Which pressure gives Ni3Pd (Fm-3m) a mean nearest-neighbour distance of 2.4984 Å, to within 0.0020 Å? We find out by calculating with PBE in VASP. We can only run calculations at 0, 2, 4 and 8 GPa, so those are the settings we have to work with.

The first run, at 0 GPa, gives 2.5131 Å. Right now we are too high. Here the physics helps: pressure usually brings the atoms closer together. That points us to 2 GPa, which gives 2.5039 Å. The linear estimate from the last two runs puts the target at about 3.2 GPa. So we go to 4 GPa, the nearest setting we have, which gives 2.4952 Å. No setting does the job. The neighbours 2 GPa and 4 GPa bracket 2.4984 Å, but both miss the tolerance. Of the two, 4 GPa gets nearest, with 2.4952 Å. Interpolating linearly between them, we would hit 2.4984 Å at about 3.3 GPa.